**Search among films that contain oxygen for a given ionisation energy**

Goal: which of 11 films that contain oxygen has an ionisation energy of 6.998 eV, within 0.080 eV? Ionisation energy calculated one candidate at a time, with SCAN in VASP. Crystal structures: relaxed with r2SCAN first. The values here were calculated on those.

Earlier calculations give the band gap of each candidate. They are listed below.

| candidate | crystal structure | film | band gap (eV) |
|---|---|---|---|
| ZnO(110) | rock salt | 15.1 Å | 0.502 |
| ZnCdO2(11-20) | R3m | 6.9 Å | 1.119 |
| BaO(001) | rock salt | 5.5 Å | 2.235 |
| AgReO4(001) | I4_1/a | 8.5 Å | 2.168 |
| Li2SO4(001) | P2_1/c | 7.9 Å | 6.493 |
| Al2O3(11-20) | R3m | 9.0 Å | 4.041 |
| TaAlO4(001) | P2/c | 9.8 Å | 3.409 |
| LiGaO2(010) | Pna2_1 | 9.6 Å | 3.261 |
| MgGeO2(001) | Pnma | 10.1 Å | 2.031 |
| Al2Ge2O7(001) | C2/c | 4.6 Å | 3.915 |
| Al2SiGeO7(010) | Cm | 3.9 Å | 1.736 |

For films that contain oxygen, a larger band gap mostly goes with a higher ionisation energy. That is from earlier results. We use it to pick the next candidate.

1. Started with Al2Ge2O7(001). Got 6.870 eV.
2. Too low a result points to a larger band gap, and Al2O3(11-20), at 4.041 eV, is calculated next, yielding 6.982 eV.

So this crystal meets the target of 6.998 eV. Search finished after two runs.